LiAg3H4F8 (R-3m): the pressure required for a given lattice parameter a

For LiAg3H4F8 (R-3m), the pressure was sought at which the lattice parameter a equals 6.8913 Å, within 0.0200 Å. The answer was obtained from PBEsol calculations in Quantum ESPRESSO. No runs can be made at settings other than 0, 1.5, 3 and 6 GPa.

At 0 GPa, the first run gave 7.1198 Å. Because the result so far was too high and pressure usually shortens the lattice parameters, 1.5 GPa was chosen next. It gave 7.0011 Å. By a linear estimate through the last two runs, about 2.9 GPa would be needed. At 3 GPa, the nearest setting available, 6.8929 Å was obtained. This agrees with the target of 6.8913 Å within the tolerance. In total, three runs were made.